This search covers 12 crystals that contain calcium. It looks for an elastic constant C12 of 77.38 GPa, within 2.00 GPa. Each run is a rigid-ion Morse calculation in LAMMPS for a single candidate.

For each candidate, the mean nearest-neighbour distance was calculated earlier. The table below collects these values.

| candidate | structure | mean nearest-neighbour distance (Å) |
|---|---|---|
| BaCaTiO4 | I4mm | 2.130 |
| BaCaTi2O6 | Fm-3m | 2.129 |
| CaMgFe4O8 | R3m | 1.963 |
| CaZn3O4 | R-3m | 2.141 |
| CaTi2ZnO6 | P4/mmm | 2.073 |
| CaTiO3 | cubic perovskite | 2.083 |
| Ca6GeO8 | Fm-3m | 2.151 |
| SrCaTi2O6 | P4/mmm | 2.095 |
| BaCaSn2O6 | P4/mmm | 2.191 |
| CaTiAl2O6 | P4/mmm | 1.980 |
| BaCaSn2O6 | P4mm | 2.180 |
| Ca2TiSnO6 | Fm-3m | 2.103 |

Earlier results for crystals that contain calcium show a trend. Those with a larger mean nearest-neighbour distance mostly have a lower elastic constant C12. This guides the choice of candidates.

Ca2TiSnO6 is calculated first. It gives 104.07 GPa. Too high. The next pick is Ca6GeO8, whose mean nearest-neighbour distance is larger, at 2.151 Å. It gives 56.65 GPa. A straight line through the last two results puts the target at a mean nearest-neighbour distance of about 2.130 Å. Among those left, BaCaTiO4 comes nearest, at 2.130 Å. It gives 77.42 GPa. The condition is fulfilled by this crystal. No further candidates are examined.